We have 12 crystals of space group C2 and want one whose longitudinal speed of sound is 9.0 km/s, plus or minus 0.2 km/s. One candidate at a time, we calculate it with SevenNet-l3i5 in SevenNet 0.13.0. What we already know for every candidate is the mean atomic mass, listed here.

| candidate | mean atomic mass (u) |
|---|---|
| ScAlSi2O7 | 21.8 |
| Ga2In3Sb5 | 109.3 |
| Si2Te3S | 78.5 |
| Si5Ge6Sn | 57.9 |
| Al2Ga2InSb5 | 91.7 |
| K6TaNbO16 | 31.9 |
| ScGaSi2O7 | 25.7 |
| La2TaNbO8 | 56.6 |
| ScInSi2O7 | 29.8 |
| B3SbO6 | 25.0 |
| Si3Ge3N8 | 29.6 |
| ScInSiGeO7 | 33.9 |

So for crystals of space group C2, the earlier results suggest a rule: when the mean atomic mass is higher, the longitudinal speed of sound is mostly lower. We use that to pick candidates.

We start with ScInSi2O7, and its longitudinal speed of sound comes out at 7.6 km/s.

Since that's too low, we look for a lower mean atomic mass. For B3SbO6 the mean atomic mass is 25.0 u, and the result is 5.0 km/s.

Against what the rule of thumb suggests, B3SbO6 takes us further from the target, which shows the mean atomic mass isn't the whole story. We're under the target, so the next candidate should have a lower mean atomic mass. ScAlSi2O7 has 21.8 u, and it comes out at 8.8 km/s.

This result falls within the tolerance, which makes this crystal the one being looked for.